## Dependence of the minimum optical phonon frequency of AlP (zinc blende) on biaxial strain in the (110) plane

Calculations with GFN1-xTB in tblite 0.8.0 were used to establish at which biaxial strain in the (110) plane the minimum optical phonon frequency of AlP (zinc blende) comes to 358 cm⁻¹, with a tolerance of 1 cm⁻¹. Of all conceivable settings, runs are possible only at -1.6, -0.8, +0.8 and +1.6 %.

The search was started at -1.6 %, where a value of 376 cm⁻¹ was obtained.

A value that was too high was obtained with the first run, which used an extreme setting. Settings on one side only are left to be tried. -0.8 % was run next and yielded 373 cm⁻¹.

This moved towards the target without reaching it. Continuing in the same direction, +0.8 % gave 358 cm⁻¹.

The required value of 358 cm⁻¹ is reproduced within the tolerance. No further settings were tried.